Among crystals that contain arsenic, a crystal with the right density

This search aims to find which of 12 crystals that contain arsenic reaches a density of 6.54 g/cm³, to within 0.10 g/cm³. The calculations use PBEsol in GPAW, one crystal after another.

The following table gives the known mean atomic mass for every candidate.

```
candidate	structure	mean atomic mass (u)
Ga3Sb2As	Cc	87.94
Al2Ga2InAs5	R3m	68.28
CoAs2	P2_1/c	69.59
Al6As5P	P3m1	47.29
ZnPbSbAs	I2_12_12_1	117.32
AlBAs2	R3m	46.91
CaMnFeAs2	I-4m2	60.14
RbMn2AsSe	I-4m2	69.85
SrCdAsF	P4/nmm	73.49
As4Te3	C2/m	97.50
Zn4CuAs3	P-6m2	68.73
Al10Sb3As2P5	Pm	46.99
```

Earlier results for crystals that contain arsenic offer a useful guide: among them, a higher mean atomic mass mostly goes with a higher density. That pattern shapes the choice of which candidate to try. First in line is CoAs2, with a calculated density of 7.66 g/cm³. That is too high, so the next candidate should have a lower mean atomic mass: Al6As5P, with 47.29 u. It gives 3.48 g/cm³. A linear estimate places the target at a mean atomic mass of around 63.61 u, so the next candidate is CaMnFeAs2, whose mean atomic mass is 60.14 u. It gives 5.95 g/cm³. A straight line through the last two results puts the target at a mean atomic mass of about 63.21 u. Of the crystals left, Al2Ga2InAs5 comes closest with 68.28 u, and it gives 4.73 g/cm³. Contrary to the rule of thumb, Al2Ga2InAs5 lands further from the target, a reminder that the mean atomic mass does not tell the whole story. The search continues from here. Being too low, the result points towards a higher mean atomic mass, so Zn4CuAs3 is tried next. Its mean atomic mass is 68.73 u, and it yields 6.49 g/cm³. That is within the tolerance, so this crystal is the one the search was looking for, found after five runs.